This memo covers a search through 13 crystals of space group Pmn2_1 for a minimum direct gap of 0.5 eV, with a tolerance of 0.1 eV. I run PBEsol calculations in VASP 6.6.1 on one candidate at a time. The candidates and their volumes per atom, taken from earlier calculations, are listed below.

| candidate | volume per atom (Å³) |
|---|---|
| LaNbO4 | 15.3 |
| GaAlP2 | 20.3 |
| AgAsF4 | 12.8 |
| Li2AlGaO4 | 10.3 |
| YHO2 | 11.2 |
| ZnCu2GeS4 | 18.2 |
| AlGaSe3 | 25.9 |
| GaAgHg2S4 | 23.2 |
| ZnAg2SnS4 | 22.2 |
| MgCdSe2 | 27.2 |
| MgPb2S3 | 23.9 |
| Ga3InN4 | 12.3 |
| TiGeO4 | 9.9 |

Earlier results for crystals of space group Pmn2_1 show that those with a larger volume per atom mostly have a smaller minimum direct gap. This relation guides the choice among the candidates.

For Ga3InN4, the first candidate, I get 1.0 eV. Above the target, so next comes LaNbO4, whose volume per atom is larger at 15.3 Å³. It gives 2.9 eV. Contrary to the rule, LaNbO4 ends up further from the target. Volume per atom does not decide everything, and the search goes on. Since the result is above the target, I picked a crystal with a larger volume per atom: MgPb2S3, at 23.9 Å³. It gives 0.9 eV. A straight line through the last two points gives a target volume per atom of roughly 25.6 Å³. Among those left, AlGaSe3 is closest at 25.9 Å³, and its result is 0.5 eV. That matches the target of 0.5 eV, and the search ends after four runs.